### ZrRuC (P-62m) and biaxial strain in the (11-20) plane: a step-by-step search for a wanted mean nearest-neighbour distance

Here we search for the biaxial strain in the (11-20) plane that brings the mean nearest-neighbour distance of ZrRuC (P-62m) to 2.386 Å, to within 0.001 Å. Each trial is a calculation with PBE in Quantum ESPRESSO 7.5. Only -2.4, -1.2, 0, +1.2 and +2.4 % are available as settings for the runs, and any answer must be chosen from among them.

The first run is made at -2.4 % and gives a value of 2.338 Å. Since the result so far is too low and since stretching a crystal usually moves its atoms apart, the sensible next step is 0 %. Running it gives 2.383 Å.

We moved the right way, but the target has not been reached yet. The next run, further on at +1.2 %, gives 2.384 Å. Using a straight line through the last two points, we estimate that the target lies at about +3.6 %. The run at +2.4 %, the nearest available setting, yields 2.386 Å. This is close enough to 2.386 Å to count as a match, so no further runs are needed. In total we made four runs.